Task for AlB3P4 (P-43m): tune the strain along [111] under uniaxial stress until the band gap hits 2.208 eV, within 0.005 eV. All runs use B3PW91 in PySCF 2.15.1. Before these calculations, another method, PBEsol, relaxes the crystal structures. The setup allows runs at 0, +0.5, +1 and +1.5 % and at no other settings.

The run at 0 % gives 2.258 eV. Since the first run already uses an extreme setting and its value is too high, the search can only move one way. +1 % is next and gives 2.208 eV. With 2.208 eV at +1 %, the 2.208 eV target is met after two runs.